Our target is a mean nearest-neighbour distance of 2.681 Å for FeNi3 (Cu3Au type), within 0.010 Å. We vary the share of Ni replaced by Pt and calculate each setting with PBEsol in the unnamed plane-wave code. The answer has to come from a fixed set of settings, because runs are possible only at 0, 33.3, 66.7, 83.3 and 100 %.

A first calculation at 0 % gives 2.467 Å. Our first choice is the setting at one end of the range, and the result is too low. Only one side is left to search. We continue with 66.7 %, which gives 2.632 Å. We fit a straight line to the last two runs and read off about 87 %. The run at 83.3 %, nearest to that, gives 2.687 Å. This result meets the target within the tolerance, and the search ends.